Locating the pressure that yields a desired density for Si2GeSn3N8 (Cm)

At which pressure does the density of Si2GeSn3N8 (Cm) reach 6.782 g/cm³, within 0.010 g/cm³? We answer this with LDA calculations in CP2K 2026.2. Only the settings 0, 2.5, 5 and 10 GPa are admissible for the calculations.

A first calculation at 10 GPa returns 6.919 g/cm³. The value obtained so far is too high. It is known that pressure raises the density, so the search moves to 2.5 GPa and obtains 6.713 g/cm³.

A straight line through the last two runs reaches the target at about 5.0 GPa. The nearest available setting, 5 GPa, gives 6.785 g/cm³. The result is close enough to the target of 6.782 g/cm³, so no further runs are needed.